The aim of this search is a longitudinal speed of sound of 7.8 km/s within 0.2 km/s among 16 crystals that contain zinc. The longitudinal speed of sound of each candidate was calculated individually with PET-OMat-S in UPET.

I used the already known mean atomic masses of the candidates, collected in the following table.

```
candidate      structure  mean atomic mass (u)
Ta2ZnO6         P4_2/mnm                  58.1
Zn3HgTe2SeS           Cm                  95.4
Sc4MnZnSe8         F-43m                  66.6
Mg3Zn2BeCd2S8       Cmm2                  43.4
MgZnSiGeN4            P1                  30.8
ZnCdBi4             F222                 169.0
LaZnCo2Ni2          Ama2                  73.3
Zn3SeS2            I-4m2                  56.5
Li6ZnGa2            C2/m                  27.4
ZnSiCS               R3m                  34.4
MgZn2Se2S          P-3m1                  57.5
ZnHgS2            P6_3mc                  82.5
LiLa2ZnIn2         P-6m2                  96.6
ZnHg5Se5S             Pm                 124.6
ZnAu2GeTe4           I-4                 130.3
Zn4CdS5              R3m                  53.4
```

To choose among the candidates, I relied on earlier results for crystals that contain zinc: in these, the longitudinal speed of sound is mostly lower where the mean atomic mass is higher.

The first candidate is MgZn2Se2S, whose longitudinal speed of sound comes out as 4.7 km/s. To raise the result, I turned to MgZnSiGeN4, which has a lower mean atomic mass of 30.8 u. Its result is 8.1 km/s. The last two results, joined by a straight line, point to a mean atomic mass of about 33.2 u. Among those left, ZnSiCS is closest, at 34.4 u. It yields 7.8 km/s. With this result, the crystal meets the target value 7.8 km/s, and no further candidates were needed.